For WMoTeS3 (single layer), we searched for the share of S replaced by Se at which the lattice parameter b equals 5.630 Å to within 0.010 Å, using PBEsol as implemented in GPAW. Only the settings 0, 33.3, 66.7 and 100 % are accessible in these calculations.

A first run at 100 % gives 5.742 Å. Because the first run was made at an extreme setting and its value came out too high, the search can move in one direction only. With 33.3 %, the result is 5.628 Å. This is within the tolerance, so the search is complete. An interpolation between the runs places the exact target of 5.630 Å at about 34.5 %.